I looked among 13 crystals of four elements for a minimum direct gap of 1.46 eV, within 0.10 eV. The minimum direct gap was calculated for one candidate after another, with PBE+D3 in SIESTA. I had relaxed the crystal structures with PBE before these calculations.

I already had the mean atomic mass for each candidate, as given below.

| candidate | mean atomic mass (u) |
|---|---|
| AlGaIn2O6 (Cm) | 42.2 |
| LuAl2GaO6 (R3) | 39.5 |
| LiLaSn2O6 (P4/mmm) | 47.9 |
| Al3GaIn2N6 (Cm) | 38.7 |
| AlGa2InO6 (R3) | 37.7 |
| Sb2AsPO10 (C2) | 36.4 |
| Mg2SiSnN4 (I-4) | 31.4 |
| AlGaIn2Se6 (Cm) | 80.0 |
| Al10SbAsP8 (Pm) | 35.7 |
| ZnCdHgTe3 (P3m1) | 126.9 |
| MgZnSi2N4 (Pc) | 25.2 |
| AlGaIn2S6 (Cm) | 51.9 |
| Si2Ge3SnN8 (Pm) | 36.1 |

I relied on a trend seen in earlier results for crystals of four elements: where the mean atomic mass is higher, the minimum direct gap mostly falls.

For the first candidate, LuAl2GaO6, the minimum direct gap is 3.75 eV. Since the result is too high, the next candidate has a higher mean atomic mass. I chose AlGaIn2Se6 (80.0 u), which gives 0.86 eV. The result lies below the target, so the next candidate was AlGaIn2S6, with a lower mean atomic mass of 51.9 u. Its result is 1.33 eV. The linear estimate from the last two results is a mean atomic mass of about 44.1 u. Among the remaining crystals, AlGaIn2O6 with 42.2 u is nearest, and its result is 1.43 eV. This crystal is the one I was looking for.